Calculations with SevenNet-0 in SevenNet 0.13.0 serve to find the share of Si replaced by Ge that brings the shear modulus of Si2N2O (Cmc2_1) to 56.3 GPa, to within 1.0 GPa. Calculations are available only at 0, 25, 50, 75 and 100 %, so the answer must be chosen from these settings.

Starting at 0 % gives 89.4 GPa. The value from the first run, made at a limiting setting, exceeds the target. The search therefore continues on the only side left, where 50 % gives 68.1 GPa. A straight line through the two latest results gives about 78 % for the target. The nearest available setting, 75 %, yields 60.0 GPa. The last step went the right way but not far enough, so the next run goes further, to 100 %. It gives 52.9 GPa. With 56.3 GPa lying between the results for the adjacent settings 75 % and 100 %, and neither result within the tolerance, no setting qualifies. The result for 100 %, 52.9 GPa, is the closest. Linear interpolation suggests about 88 % as the setting that would reach the target.